Task: find the pressure at which Y (hcp) has a basal-plane product of resistivity and mean free path of 13.920 ×10⁻¹⁶ Ω m² (tolerance 0.090 ×10⁻¹⁶ Ω m²). Calculations are run with PBEsol in the unnamed plane-wave code. No settings other than 0, 1.5, 3 and 4.5 GPa can be run.

The search begins at 3 GPa, which gives 12.577 ×10⁻¹⁶ Ω m². The value is below the target. A second run at 4.5 GPa is made to find the direction and gives 12.194 ×10⁻¹⁶ Ω m².

Moving the other way, to 1.5 GPa, a value of 13.181 ×10⁻¹⁶ Ω m² is obtained. By a straight line through the two latest results, the target lies at about -0.7 GPa. The run at 0 GPa, nearest to it, gives 13.968 ×10⁻¹⁶ Ω m². The value is within the tolerance, and the search was stopped here, after four runs.